Which biaxial strain in the (001) plane gives AlInAs2 (P-4m2) a volume per atom of 25.532 Å³, within 0.030 Å³? Calculations with PBEsol, carried out in GPAW, settle this. Calculations are available only at -1, 0, +1 and +2 %.

Starting at 0 %, the calculation returns 25.330 Å³. The value so far is too low. It is known that stretching a crystal usually gives it more volume. The next run therefore uses +1 %, which gives 25.552 Å³. This result is within the tolerance. No further run is needed. Between the runs, the value would equal 25.532 Å³ at roughly +0.91 %.